The aim here is to find the biaxial strain in the (001) plane that gives La2MgTiO6 (P2_1/c) a volume per atom of 12.238 Å³, within 0.050 Å³. I ran the calculations with PBE in VASP. The available settings are -3, -1.5, 0, +1.5 and +3 %. No runs are possible between or beyond these values.

I started at 0 %, which gave 12.485 Å³.

At this point the result was too high. It is known that stretching a crystal usually gives it more volume, and that told me which side to search on. The next setting was -1.5 %, with a result of 12.265 Å³. Since this lies within the tolerance, no further runs were needed. The search took two runs in total.